Biaxial strain in the (010) plane needed for a given mean nearest-neighbour distance of BC2N (P222_1)

For BC2N (P222_1), the biaxial strain in the (010) plane is adjusted until the mean nearest-neighbour distance comes to 1.528 Å, within 0.001 Å. The mean nearest-neighbour distance is calculated with PET-MAD-S 1.6 in UPET. Runs are available only at -2.4, -1.6, -0.8 and 0 %.

Starting at 0 %, the calculation gives 1.549 Å. So far the result is too high. Because stretching a crystal usually moves its atoms apart, the search moved to -1.6 %. That run gave 1.535 Å. A straight line through the last two runs reaches the target at about -2.40 %. The nearest available setting is -2.4 %. It gives 1.528 Å. No further runs are needed. The tolerance is met.